Finding the strain along [110] under uniaxial stress that gives BiClO (P4/nmm) a set minimum optical phonon frequency

The task was to find the strain along [110] under uniaxial stress that brought the minimum optical phonon frequency of BiClO (P4/nmm) to 54 cm⁻¹, within 1 cm⁻¹. Calculations were done with MACE-MPA-0+D3(BJ) in MACE 0.3.16. Only the settings 0, +1.5, +3 and +4.5 % were accessible to the calculations.

We started at +1.5 %, which gave 66 cm⁻¹. Too high, with no direction known from one run: the next run was at 0 % and gave 68 cm⁻¹. Reversing direction, we ran at +3 %, with a result of 63 cm⁻¹. The previous step fell short, so +4.5 %, further along, came next. It gave 54 cm⁻¹. That result lay close enough to the target of 54 cm⁻¹, so no further runs were made.